The question is which of 9 crystals that contain silicon has a Fermi velocity of 4.491 ×10⁵ m/s, within 0.100 ×10⁵ m/s. We calculate the Fermi velocity one candidate at a time with AM05 in SIESTA. We did not relax the structures in this step. That had already been done with r2SCAN. For reference, the known values of mean atomic mass are:

| candidate | structure | mean atomic mass (u) |
|---|---|---|
| TiTaSiC | R3m | 67 |
| NbVSi | P3m1 | 57 |
| CoSi | C2/m | 44 |
| TiWSiC | R3m | 68 |
| TiMoSiC | R3m | 46 |
| CoSi | NiAs type | 44 |
| TiCrSiC | R3m | 35 |
| CoSi | CsCl type | 44 |
| TaAlSiC | R3m | 62 |

The choice is guided by earlier results for crystals that contain silicon, where a higher mean atomic mass usually came with a higher Fermi velocity. For the first candidate, TiCrSiC, the Fermi velocity is 2.342 ×10⁵ m/s. The result is below target, so a higher mean atomic mass is called for. NbVSi has 57 u and comes out at 4.520 ×10⁵ m/s. This is the crystal we were looking for, so the search stops after two runs.